One at a time, 11 crystals that contain aluminium are calculated with MACE-MPA-0 in MACE 0.3.16 until one gives a formation energy of -0.775 eV/atom within 0.100 eV/atom.

For each candidate, the mean nearest-neighbour distance from earlier calculations is shown below.

| candidate | mean nearest-neighbour distance (Å) |
|---|---|
| Al2FeCo4Mo (R-3m) | 2.49 |
| ScAl4Ga2InO12 (Pm) | 1.87 |
| TiAlFeCo (F-43m) | 2.52 |
| TiAlN2 (P3m1) | 1.93 |
| Ti3AlRh4 (Im-3m) | 2.66 |
| Al3InAs3P (Pm) | 2.46 |
| YSc3Al2O9 (P3m1) | 2.08 |
| Al3Ga2InAs6 (Pm) | 2.49 |
| TiAl2Ag (P3m1) | 2.81 |
| NbAlWC (P6_3mc) | 2.29 |
| Al8Cu2PtRh (C222) | 2.57 |

The choice of candidates relies on a trend from earlier results for crystals that contain aluminium: a larger mean nearest-neighbour distance mostly goes with a higher formation energy. The calculation for YSc3Al2O9 comes first and returns -3.206 eV/atom. Since the value is too low, TiAl2Ag is tried next, having a larger mean nearest-neighbour distance of 2.81 Å. It yields -0.060 eV/atom. A straight line through the last two results puts the target at a mean nearest-neighbour distance of about 2.64 Å. Closest among those left is Ti3AlRh4 (2.66 Å), which gives -0.835 eV/atom. The result matches the target of -0.775 eV/atom, so this crystal is the one sought.